To find a Young's modulus of 343 GPa within 10 GPa among 12 crystals of space group P2/m, the candidates are calculated one by one with SevenNet-l3i5+D3(BJ) in SevenNet. Earlier calculations provide the formation energy for all candidates. These values are collected below.

```
candidate  formation energy (eV/atom)
Sc5AlN6                         -1.94
Cd4SiSnO8                       -1.54
HfPtS4                          -1.03
Sc5GaN6                         -1.78
Sc5InN6                         -1.73
RbY2AgF8                        -3.43
Si2GeSnO8                       -2.15
PtSnS4                          -0.49
GeSn3O8                         -1.71
ScAlCu2O4                       -2.19
YSc5N6                          -2.05
Bi4Te4SO                        -0.39
```

Among crystals of space group P2/m, a higher formation energy mostly goes with a smaller value of Young's modulus, according to earlier results. The search makes use of this. For Si2GeSnO8, the first candidate, the calculation gives 356 GPa. This result is too high, so the next candidate has a higher formation energy: YSc5N6, with -2.05 eV/atom. It gives 336 GPa. The crystal therefore meets the requirement, and no further candidate is examined.